To establish the biaxial strain in the (001) plane at which the effective hole mass of CsTlCl3 (Fm-3m) equaled 0.507 mₑ to within 0.004 mₑ, a series of PBE calculations was run in CP2K. The geometries were taken from an earlier relaxation with r2SCAN. Only the settings -3, -2, -1 and 0 % were available for the calculations.

The search began at 0 %, which gave 0.592 mₑ. With the first result too high at an end of the available range, all remaining candidates lay on a single side. -2 % was tried next and gave 0.535 mₑ. A straight line through the last two runs reached the target at about -3.0 %. The nearest available setting, -3 %, gave 0.509 mₑ. With this value within the tolerance, the search ended.